Selection of a crystal by energy of the first bright exciton from crystals of two elements

The question is which of 9 crystals of two elements has an energy of the first bright exciton of 2.48 eV, within 0.20 eV. The energy of the first bright exciton is calculated with HSE06+BSE in VASP, one candidate at a time. The underlying structures are those obtained from an earlier relaxation with r2SCAN. The mean atomic mass of each candidate is already known and is listed in the following table.

| candidate | mean atomic mass (u) |
|---|---|
| CaF2 (fluorite) | 26 |
| Rb2Se (antifluorite) | 83 |
| BeO (wurtzite) | 13 |
| CO2 (P4_12_12) | 15 |
| TiO2 (I4_1/amd) | 27 |
| CdO2 (Pa-3) | 48 |
| CaCl2 (Pbcn) | 37 |
| Al2O3 (C2/m) | 20 |
| Al2O3 (Cmc2_1) | 20 |

The choice was guided by earlier results for crystals of two elements, in which a higher mean atomic mass usually accompanied a lower energy of the first bright exciton.

1. The search begins with CO2, which gives 8.25 eV.
2. Since the value exceeds the target, the next candidate is CdO2, whose mean atomic mass is higher at 48 u. Its result is 2.60 eV.

This crystal is therefore the one that was sought, and the search ended there.